Crystals of three elements: selection by effective electron mass

Which of 11 crystals of three elements has an effective electron mass of 0.633 mₑ within 0.020 mₑ? Candidates calculated in turn with PBEsol using the unnamed code. Known values of minimum direct gap from previous calculations, per candidate:

<table>
<tr><th>candidate</th><th>minimum direct gap (eV)</th></tr>
<tr><td>Sr2NF (Fd-3m)</td><td>1.4</td></tr>
<tr><td>YAlN2 (P4/mmm)</td><td>0.5</td></tr>
<tr><td>Zn2TeSe (R3m)</td><td>0.5</td></tr>
<tr><td>GaIn3O6 (R3)</td><td>1.4</td></tr>
<tr><td>SrAgAs (P4_2/mmc)</td><td>0.7</td></tr>
<tr><td>TaSbO5 (Cmmm)</td><td>0.4</td></tr>
<tr><td>LiAsSe2 (R-3m)</td><td>1.1</td></tr>
<tr><td>NaBF4 (Cmcm)</td><td>8.2</td></tr>
<tr><td>Mg5SnO6 (Cm)</td><td>2.2</td></tr>
<tr><td>Al4SeS3 (Pm)</td><td>1.8</td></tr>
<tr><td>Mg5TeSe4 (I-4m2)</td><td>2.0</td></tr>
</table>

Previous results for crystals of three elements: larger minimum direct gap, mostly larger effective electron mass. Used to order the candidates.

Run 1, Mg5TeSe4: effective electron mass 0.188 mₑ.

This is too low, so the next candidate has a larger minimum direct gap: NaBF4, with 8.2 eV. It gives 0.637 mₑ.

That meets the target of 0.633 mₑ, so this crystal is the one looked for. Stopped after two runs.